Goal: a density of 6.83 g/cm³ for Zr3O (R-3c), within 0.01 g/cm³, by varying the biaxial strain in the (11-20) plane. All runs use PBEsol in the unnamed code. Runs are possible only at 0, +1, +2 and +3 %.

Starting at 0 %, the result is 6.90 g/cm³. It is known that stretching a crystal usually lowers its density. As the value so far is too high, +1 % is chosen next and yields 6.83 g/cm³. This meets the target 6.83 g/cm³ within the tolerance. The search ends here, after two runs.